### Search over biaxial strain in the (0001) plane for a given volume per atom of Cd5Te4Se (R3m)

This part of the data set records a search for the biaxial strain in the (0001) plane that brings the volume per atom of Cd5Te4Se (R3m) to 33.589 Å³, to within 0.060 Å³, using calculations with PBEsol in VASP. Calculations in this data set can be run only at -1.6, -0.8, 0, +0.8 and +1.6 %, and no intermediate settings are available.

At -0.8 %, the starting point, the calculation yields 32.678 Å³. The result up to here was too low. Given that stretching a crystal usually gives it more volume, the appropriate next setting was 0 %, and it gave 32.980 Å³. From a straight line through the previous two points, the target should lie at about +1.61 %. The run at +1.6 %, the closest setting available, returns 33.588 Å³. With this the search was complete, since the result is within the tolerance.